At which biaxial strain in the (0001) plane does AlAs (wurtzite) have a strain normal to the plane of 0.9 %, within 0.2 %? To find out, we run PBE+D2 calculations in Quantum ESPRESSO 7.5 at several settings. Calculations are available only at -3, -1.5, +1.5 and +3 %, so the answer has to be chosen from among these settings.

Starting at +1.5 %, the result is −0.7 %. As the value we have is too low, we use the fact that a crystal that is stretched in a plane usually gets thinner across it to decide where to go next. This points to −3 %, for which the calculation gives 1.6 %. Drawing a straight line through the last two results, we expect the target near −1.6 %. We therefore run at −1.5 %, the closest available setting, and obtain 0.8 %. With this result inside the tolerance, the search is finished.

The table below lists every run described above, in the order in which it was carried out.

\begin{tabular}{lr}
\hline
strain (\%) & normal strain (\%) \\
\hline
1.5 & -0.7 \\
-3 & 1.6 \\
-1.5 & 0.8 \\
\hline
\end{tabular}